Controlling the mean nearest-neighbour distance of RuAsN (Pmn2_1) through the thickness of a film with (100) faces

The question addressed here was at which thickness of a film with (100) faces the mean nearest-neighbour distance of RuAsN (Pmn2_1) would equal 1.9388 Å to within 0.0010 Å. It was answered with PBEsol calculations in VASP 6.6.1. The grid of settings comprised 4.2, 5.7, 7.1 and 8.5 Å only.

Starting at 8.5 Å, we obtained 1.9413 Å. A value that was too high came from the first run, which used an extreme setting. The remaining settings all lay on one side, so 7.1 Å was taken next, with a result of 1.9385 Å. With this result inside the tolerance, the search ended.